The question is which number of layers gives As (Cmce) a mean nearest-neighbour distance of 2.4830 Å, to within 0.0008 Å, and it is answered by PBE+D3(BJ) calculations in VASP 6.6.1. Calculations are available only at 1, 2, 3 and 4 layers, so the answer has to be chosen from among these settings.

At 1 layer, the first run gives a value of 2.4715 Å. We started at one end of the available settings, and the value there is too low. Only the settings on the opposite side can help, so the next run uses 3 layers and yields 2.4826 Å. That is close enough to the target, and the search is complete after two runs.